At which pressure does the density of LuTaO4 (P-4m2) reach 11.044 g/cm³, within 0.030 g/cm³? Answered by PET-OMAD-S calculations in UPET 0.3.1. The settings are limited to 0, 1.5, 3, 4.5 and 6 GPa.

The first setting, 0 GPa, gives 10.481 g/cm³. So far the value is too low. It is known that pressure raises the density, so the next run uses 1.5 GPa and gives 10.571 g/cm³. Moving further the same way, to 3 GPa: 10.671 g/cm³. Still short of the target. Continuing to 6 GPa gives 11.049 g/cm³. The target of 11.044 g/cm³ is met within tolerance, so the search stops here. Interpolated between the runs, the setting for exactly 11.044 g/cm³ is about 5.96 GPa.